We search 13 films that contain oxygen for a work function of 5.19 eV, within 0.10 eV, calculating one candidate after another with PBEsol as implemented in the unnamed code.

Each candidate's mean nearest-neighbour distance has been calculated before, and the values are gathered here.

| candidate | crystal structure | film | mean nearest-neighbour distance (Å) |
|---|---|---|---|
| Sr3Fe2O5(010) | Immm | 3.8 Å | 2.0592 |
| ZrO(10-11) | P-62m | 10.4 Å | 2.1237 |
| AuO(001) | C2/c | 10.2 Å | 1.9722 |
| SrCu2O3(100) | Cmmm | 9.8 Å | 1.9830 |
| Nb4O5(001) | P4_2/nmc | 4.8 Å | 2.0085 |
| TaNb2WO8(010) | Cmm2 | 3.5 Å | 1.9530 |
| Ag2GeO3(100) | Pmmn | 4.6 Å | 1.8836 |
| Ti2O3(0001) | R-3c | 6.9 Å | 1.9084 |
| Ca3V3S2O7(100) | – | 8 Å, S at the surface | 1.9792 |
| TiIr2WO8(001) | Immm | 9.8 Å | 1.9405 |
| CrCo2Pd3O6(010) | C2/m | 12.8 Å | 1.9036 |
| EuO(110) | rock salt | 3.5 Å | 2.2238 |
| TiTa2NbO8(010) | Imm2 | 10.3 Å | 1.9347 |

The choice is guided by earlier results for films that contain oxygen: those whose mean nearest-neighbour distance is larger mostly have a work function that is smaller. We begin with Ca3V3S2O7(100), whose work function comes out as 4.80 eV. With the result below the target, we try TiIr2WO8(001), whose mean nearest-neighbour distance of 1.9405 Å is smaller. Its result is 5.20 eV. It therefore matches the target of 5.19 eV, and the search is complete.